We ask what biaxial strain in the (110) plane brings the band gap of BaCu2O2 (I4_1/amd) to 2.791 eV, allowing a deviation of 0.030 eV. The answer is sought through calculations with HSE06 in VASP 6.6.1. The search is confined to the settings -3, -1.5, 0, +1.5 and +3 %, since these are the only ones at which a run can be made.

At 0 %, the starting point, the result is 2.684 eV. The value so far lies below the target, but one run alone does not reveal the direction in which to move, so a second is made at +1.5 %, giving 2.808 eV. The result falls within the tolerance of the target, and the search is complete after two runs. If one interpolates between the runs, the value of exactly 2.791 eV corresponds to about +1.29 %.